Here we have 13 crystals that contain antimony, and we want the one whose Fermi velocity is 4.40 ×10⁵ m/s, give or take 0.30 ×10⁵ m/s. The Fermi velocity of each candidate gets calculated with PBE in GPAW 26.7.0, one after the other. The table below lists the mean nearest-neighbour distance of each candidate, known from earlier calculations.

| candidate | mean nearest-neighbour distance (Å) |
|---|---|
| InAlSb2 (Cm) | 2.8555 |
| SnSb (WC type) | 3.3049 |
| AlSb (rock salt) | 2.8750 |
| MgCuSb (half-Heusler) | 2.7047 |
| Pb2SbF (P4/mmm) | 2.7652 |
| GaAuPdSb (P3m1) | 2.6991 |
| MnPd2Sb (Heusler) | 2.8024 |
| CuSbTe2 (R-3m) | 2.8958 |
| CdSb (rock salt) | 3.0046 |
| SbSe (rock salt) | 2.9944 |
| NiAgSb2 (P-3m1) | 2.6821 |
| ZnSiSb2 (P3m1) | 2.6095 |
| ZnSiSb2 (R3m) | 2.6079 |

Going by earlier results for crystals that contain antimony, those whose mean nearest-neighbour distance is larger mostly have a Fermi velocity that is higher. That steers the next pick.

1. Starting with AlSb, we get a Fermi velocity of 8.79 ×10⁵ m/s.
2. The value is too high. A crystal with a smaller mean nearest-neighbour distance is taken next, ZnSiSb2 (R3m) (2.6079 Å), and gives 4.52 ×10⁵ m/s.

Here we have it: this crystal is the one we wanted.